A search over the pressure for a wanted lattice parameter a of Ti4O5 (I4/m)

The aim of this experiment is to find the pressure at which Ti4O5 (I4/m) has a lattice parameter a of 6.514 Å, with a tolerance of 0.006 Å. The runs use PBE in Quantum ESPRESSO 7.5. The possible settings for a run are limited to 0, 3, 6 and 12 GPa, so the answer has to be found among these values.

The first run, at 0 GPa, gives 6.636 Å.
The present result is too high, and pressure usually shortens the lattice parameters. This points to 6 GPa as the next setting. There the value comes out at 6.571 Å.
Assuming a straight-line dependence through the last two runs, the target would be met at about 11.3 GPa. At 12 GPa, the nearest available setting, the result is 6.512 Å.
That is within the tolerance, and no further run is needed.